At which pressure does the mean nearest-neighbour distance of AlIn2Te2S2 (P3m1) reach 2.5720 Å, within 0.0030 Å? We answer this with PBE+D3(BJ) calculations in CP2K. Keep in mind that runs exist for 0, 1.5, 3 and 4.5 GPa only.

At 0 GPa, the first calculation gives 2.6309 Å. So far the value is too high. Since pressure usually brings the atoms closer together, the next run uses 3 GPa, which gives 2.5931 Å. A straight line through the last two runs reaches the target at about 4.7 GPa. The nearest available setting is 4.5 GPa, which gives 2.5740 Å. This lies within the tolerance of the target, so no further runs are needed.